At which biaxial strain in the (0001) plane does the minimum direct gap of Al2AsP (R3m) reach 2.199 eV, within 0.010 eV? We answer this with PBE calculations in CP2K 2026.2. The available settings are -1.5, -0.75, 0, +0.75 and +1.5 %, and no others can be used for a run.

The first run, at 0 %, gives 2.089 eV. Since the result is too low and one run gives no direction, we add a run at −1.5 %. It gives 2.234 eV.

We now know the target falls between the results at −1.5 % and 0 %. At −0.75 %, a setting between them, we get 2.168 eV. Between −1.5 % and −0.75 % there is no further setting to try, and neither of them comes within the tolerance of the target, even though 2.199 eV lies between their results. The closer one is −0.75 %, giving 2.168 eV. Drawing a straight line between the two results, the target is reached at about −1.10 %.